Finding a target density for Sr2MnCoO6 (P4/mmm) by varying the biaxial strain in the (110) plane

Using PBE in Quantum ESPRESSO, we calculate the density of Sr2MnCoO6 (P4/mmm) at several settings of the biaxial strain in the (110) plane, looking for the one that gives 5.74 g/cm³ within 0.01 g/cm³. Runs are available at -1.5, -1, -0.5 and 0 % and at no other settings.

Our starting point is 0 %, which gives 5.66 g/cm³. Our current value is too low. Because stretching a crystal usually lowers its density, the next run uses -1 %, and the result is 5.74 g/cm³. That result is close enough to 5.74 g/cm³, and we can stop.